Task: find the share of S replaced by Se at which the volume per atom of YS (rock salt) reaches 21.029 Å³, within 0.100 Å³. Calculations with PBEsol in VASP answer this. Permitted settings for the runs are 0, 25, 50, 75 and 100 %. Intermediate values are not available.

The search begins at 0 %, with a result of 20.322 Å³. The opening run at the end of the available range fell short of the target. With one side excluded, 25 % is tried next. It gives 21.023 Å³. With this result inside the tolerance, the search ends. It took two runs.